Screening crystals of three elements by formation energy

Search among 12 crystals of three elements for a formation energy of -2.77 eV/atom within 0.10 eV/atom, calculating one candidate at a time with SevenNet-0 in SevenNet.

Mean atomic mass, already known, for each candidate:

| candidate | structure | mean atomic mass (u) |
|---|---|---|
| LiFeP | P4/nmm | 31 |
| HfZnN2 | P3m1 | 68 |
| AlPO4 | P3_221 | 20 |
| ZrTiN2 | R-3m | 42 |
| Zn5PbTe6 | P3m1 | 108 |
| YAl3Te4 | I422 | 85 |
| CoNi2Pd | I4/mmm | 71 |
| ZrHf2O6 | I4/mmm | 60 |
| Mg2Zn3O5 | Imm2 | 32 |
| GaInO3 | R-3c | 47 |
| Co4GeP | P-6m2 | 57 |
| CoWSi4 | P4/mmm | 59 |

The choice is guided by earlier results for crystals of three elements: where the mean atomic mass is higher, the formation energy is mostly higher. Start with YAl3Te4. Its formation energy is -0.45 eV/atom. The result is too high, so Mg2Zn3O5 follows, its mean atomic mass lower at 32 u. Result -1.94 eV/atom. This is too high, so a crystal with a lower mean atomic mass is taken next: AlPO4, whose mean atomic mass is 20 u. It gives -2.70 eV/atom. This is the crystal sought, found after three runs.